A target volume per atom among crystals of space group Cm that contain sulfur

This search runs through 13 crystals of space group Cm that contain sulfur, one calculation at a time, until one has a volume per atom of 31.66 Å³, within 0.50 Å³. All calculations use r2SCAN in VASP.

To guide the choice, the table below gives the mean atomic mass of each candidate, which is known in advance.

| candidate | mean atomic mass (u) |
|---|---|
| Ge2Bi2Te3S2 | 112.2 |
| Sn7Te3Se3S | 105.9 |
| Cu2HgSnSeS3 | 77.7 |
| Zn4CdSeS4 | 58.1 |
| Au2HgSnSe3S | 122.8 |
| Mg5TeSeS3 | 42.4 |
| Ge5Te3SeS | 85.7 |
| Mg4TeSeS2 | 46.0 |
| AlInS3 | 47.6 |
| Cd6SeS5 | 76.1 |
| Pb7Te3Se3S | 150.2 |
| Cd5PbS6 | 80.1 |
| Li4Nb4SO7 | 34.0 |

The choice of candidates is guided by what earlier results show for crystals of space group Cm that contain sulfur: a higher mean atomic mass usually comes with a larger volume per atom.

The calculation for Cd6SeS5, the first candidate, gives 26.02 Å³. This is too low, so the next candidate should have a higher mean atomic mass: Ge2Bi2Te3S2, with 112.2 u. It gives 31.80 Å³. This result is within the tolerance, and so this crystal is the answer to the search.